This section searches for the biaxial strain in the (110) plane that gives LiCdPO4 (I-4) an in-plane stress of 1.313 GPa, with a tolerance of 0.100 GPa. All runs use MACE-MPA-0, as implemented in MACE. The available settings are limited to -1.6, -0.8, +0.8 and +1.6 %.

A first calculation at -0.8 % gives -0.643 GPa. So far the value is too low. The next setting, +0.8 %, is chosen on the side indicated by the fact that more stretching needs more tensile stress, and it gives 0.632 GPa. A linear estimate from the last two runs places the target near +1.65 %. The closest setting that can be run is +1.6 %, and it gives 1.248 GPa. This meets the target of 1.313 GPa within the tolerance, and no further runs are needed.